Search for the biaxial strain in the (001) plane that brings the minimum optical phonon frequency of Si (diamond) to 511 cm⁻¹, within 2 cm⁻¹. The values are calculated with MEAM in LAMMPS. Only the following settings are available: -2, -1, +1 and +2 %.

A first calculation at +1 % yields 507 cm⁻¹.

Too low. A single run cannot tell which way to go. The next run is at -1 %: 517 cm⁻¹. No setting meets the tolerance. -1 % and +1 % are neighbouring settings. The target 511 cm⁻¹ lies between their results, but neither result is close enough. The closer one is +1 %, with 507 cm⁻¹. A straight line between the two results reaches the target at about +0.2 %.